**Which of the crystals of space group R3m has the density we need**

The question was which of 10 crystals of space group R3m has a density of 3.420 g/cm³, to within 0.100 g/cm³. I calculated the density for one candidate at a time with TPSS in VASP 6.6.1.

We already have the mean atomic mass for all of them, as listed here.

```
candidate  mean atomic mass (u)
Al2SbAs                   62.66
GaInN2                    53.14
GaInAs2                   83.60
SnC                       65.36
AlPN2                     21.49
AlInAs2                   72.91
Si3Sn                     50.74
SiC                       20.05
GeC                       42.32
Tl3AsO3                  105.15
```

I chose candidates with one trend in mind: in earlier results for crystals of space group R3m, those with a higher mean atomic mass tend to have a higher density.

The search began with Al2SbAs, giving 3.928 g/cm³. Being above the target, this pointed towards a lower mean atomic mass, so I took GaInN2 next, with a mean atomic mass of 53.14 u, and got 6.408 g/cm³. With GaInN2 the search went backwards, despite the rule of thumb, so the mean atomic mass evidently isn't everything. Since the result is above the target, I picked AlPN2, whose mean atomic mass is lower, at 21.49 u. It came out at 3.413 g/cm³. This crystal fits the target, so no further candidates needed checking.